**Finding the thickness of a film with (11-20) faces that gives Sb (R-3m) the wanted surface energy**

For Sb (R-3m), we search for the thickness of a film with (11-20) faces that gives a surface energy of 0.48 J/m² within 0.01 J/m², calculating each setting with PBEsol in SIESTA. Keep in mind that calculations are available only at 4.3, 8.7, 13 and 17.3 Å, so the answer has to be one of these settings.

Starting at 13 Å, we find 0.56 J/m². Since the result lies above the target and a single run shows no trend, we add a run at 4.3 Å. It gives 0.39 J/m². The results at 4.3 Å and 13 Å lie on either side of the target. A run at 8.7 Å, between the two, gives 0.49 J/m². This meets the target of 0.48 J/m² within the tolerance, so no further runs are needed.